Here we have 13 crystals that contain boron, and we want the one whose density is 7.252 g/cm³, give or take 0.400 g/cm³. The density of each candidate gets calculated with RPBE in VASP 6.6.1, one after the other. Already known for each candidate is its mean atomic mass, shown below.

| candidate | mean atomic mass (u) |
|---|---|
| AlBO3 (R-3c) | 17.16 |
| Al2BP3 (I-4m2) | 26.28 |
| NbB (Cmcm) | 51.86 |
| B13C2 (R-3m) | 10.97 |
| Al2BN3 (I-4m2) | 17.80 |
| HfB2 (P6/mmm) | 66.70 |
| Ga3BAs4 (P-43m) | 64.96 |
| GaBO3 (R-3c) | 25.71 |
| AlBAs2 (P3m1) | 46.91 |
| AlBN2 (P3m1) | 16.45 |
| AlBSbP (P3m1) | 47.63 |
| WB (Cmcm) | 97.33 |
| TaB (rock salt) | 95.88 |

So for crystals that contain boron, earlier results say the mean atomic mass and the density mostly rise together. A higher mean atomic mass tends to mean a higher density, and we pick on that basis.

We start with Al2BN3, whose density comes out as 3.235 g/cm³.

This undershoots. The search turns to AlBAs2, whose mean atomic mass is higher at 46.91 u. The result is 4.087 g/cm³.

Below the target. Next is HfB2, whose mean atomic mass is higher at 66.70 u, giving 10.960 g/cm³.

If the change between the last two results were linear, the target would sit at a mean atomic mass of about 56.02 u. Among those left, NbB is closest at 51.86 u. It gives 7.420 g/cm³.

Here we have it: this crystal is the one we wanted.